## Screening crystals of three elements by their Debye temperature

The task is to find, among 8 crystals of three elements, a crystal whose Debye temperature is 214.0 K, allowing a deviation of 10.0 K. We calculate the candidates one after another with MACE-MPA-0 in MACE.

Earlier calculations have already given the volume per atom of every candidate. These values are collected in the following table.

| candidate | volume per atom (Å³) |
|---|---|
| Ge3PbO8 (C2/m) | 10.9 |
| Si3SnC2 (Cmc2_1) | 14.6 |
| Pd2TeSe3 (P2_1) | 21.6 |
| LiAg7O4 (R-3m) | 18.0 |
| YPtBi (half-Heusler) | 25.5 |
| TiAl2Co (R3m) | 14.4 |
| AlGa2P3 (P3m1) | 20.9 |
| MnBC (P-6m2) | 8.1 |

Within crystals of three elements, earlier results show that the Debye temperature is mostly lower when the volume per atom is larger. This observation guides the choice that follows.

Our starting candidate is Ge3PbO8, whose Debye temperature is found to be 548.5 K. We are above the target, so we look for a larger volume per atom. The choice falls on AlGa2P3, with 20.9 Å³, which gives 420.4 K. Since the value is too high, the next candidate should have a larger volume per atom. We take YPtBi (25.5 Å³) and find 204.0 K. With this result we have found the crystal we were looking for, and no further candidates need to be examined.